The task is to find the thickness of a film with (11-20) faces at which TaNbN2 (P-6m2) has a mean nearest-neighbour distance of 2.082 Å, within 0.003 Å. The calculations are carried out with MACE-MPA-0 in MACE. Calculations are possible at 4.4, 5.9, 7.4 and 8.9 Å, but not at any setting in between.

The first calculation is made at 7.4 Å and gives 2.136 Å. This is too high. With only one run it is not clear which way to go, so a second run is made at 5.9 Å. It gives 2.109 Å. That moved the value the right way, though not far enough. Going further, to 4.4 Å, gives 2.083 Å. This result is close enough to the target, so no further runs are needed.